The search seeks, among 14 crystals of space group Imma, one with a density of 14.56 g/cm³ to within 0.40 g/cm³, calculating each candidate in turn with r2SCAN in the unnamed plane-wave code.

The table lists the known mean atomic mass of every candidate.

| candidate | mean atomic mass (u) |
|---|---|
| ScZnAlO4 | 28.8 |
| Ti2CdSi | 59.1 |
| AlCuW | 91.5 |
| TaNbC2 | 74.5 |
| WMo | 139.9 |
| LiMoBiO6 | 45.3 |
| RuW | 142.5 |
| BaHfV2O7 | 48.2 |
| HfSnSe4 | 102.2 |
| Si2GeN4 | 26.4 |
| LiBiTeO6 | 48.8 |
| BaCu2PbTe4 | 122.8 |
| Ca3SiSe | 45.5 |
| WMoN | 97.9 |

In earlier results for crystals of space group Imma, those with a higher mean atomic mass mostly showed a higher density. Candidates are chosen with this in mind.

The first candidate, RuW, gives a density of 16.04 g/cm³. To lower the result, BaCu2PbTe4, with a lower mean atomic mass of 122.8 u, is calculated next: 6.72 g/cm³. A straight line through the last two results puts the target at a mean atomic mass of about 139.4 u. Of those left, WMo comes nearest (139.9 u) and gives 14.72 g/cm³. It is thus the crystal sought, found after three runs.